The aim is to find, among 12 point defects in crystals that contain nickel, a crystal whose change in volume per atom is 0.518 %, to within 0.080 %. Candidates are calculated one after the other using MEAM in LAMMPS.

From earlier calculations, the candidates have the following values of distance to the site's neighbours.

| candidate | crystal structure | defect | mean distance to neighbours (Å) |
|---|---|---|---|
| FeNi6 | R-3m | 16.7% Mn | 2.544 |
| AlNi | CsCl type | Ti-doped, cell of 32 atoms | 2.682 |
| MnCo4Ni3 | P-4m2 | 25% Fe | 2.522 |
| Mn2CoNi9 | P4/mmm | Fe-doped, cell of 48 atoms | 2.518 |
| Fe2CoNi2 | Cm | 25% Mn | 2.531 |
| MnFe3Ni4 | I4/mmm | 16.7% Cr | 2.526 |
| Mn2Fe2CoNi11 | Pmmm | Cr-doped, cell of 32 atoms | 2.509 |
| MnFe2Ni9 | P4/mmm | 5.56% Co | 2.515 |
| Ni | fcc | Mn-doped, cell of 27 atoms | 2.504 |
| Fe4Co3Ni | Im-3m | Mn-doped, cell of 32 atoms | 2.488 |
| Fe2Ni3 | R-3m | 16.7% Mn | 2.537 |
| MnFe3Ni12 | P4/mmm | 4.17% Co | 2.516 |

The choice here is guided by earlier results for point defects in crystals that contain nickel, where a larger distance to the site's neighbours has mostly come with a larger change in volume per atom.

First up is FeNi6 with 16.7% Mn, with a result of 1.771 %. Too high. Moving to a smaller distance to the site's neighbours, the next choice is Mn-doped Fe4Co3Ni (2.488 Å), which yields 0.191 %. A linear estimate based on the last two results gives a distance to the site's neighbours of about 2.500 Å. Since Mn-doped Ni is nearest among those left, at 2.504 Å, it is calculated next and gives 0.516 %. Mn-doped Ni meets the target with 0.516 %, after three runs in all.